**The share of Zr replaced by Sn at which Zr2Si2SO7 (Cm) reaches a target band gap**

The aim here is to find the share of Zr replaced by Sn that gives Zr2Si2SO7 (Cm) a band gap of 1.500 eV within 0.090 eV. All calculations were done with r2SCAN in GPAW. Only 0, 25, 50, 75 and 100 % can be used as settings.

At 25 %, the first calculation yields 2.341 eV.

The first result exceeds the target. To find out which way to go, I made a second run at 0 % and obtained 3.262 eV.

Drawing a straight line through the two most recent results puts the target at roughly 48 %. The nearest setting I can use is 50 %. It gives 2.335 eV.

A linear estimate from the last two points gives about 95 %, so I chose the nearest available setting, 100 %. This yields 1.561 eV.

That is close enough to the target of 1.500 eV, and no further runs were needed.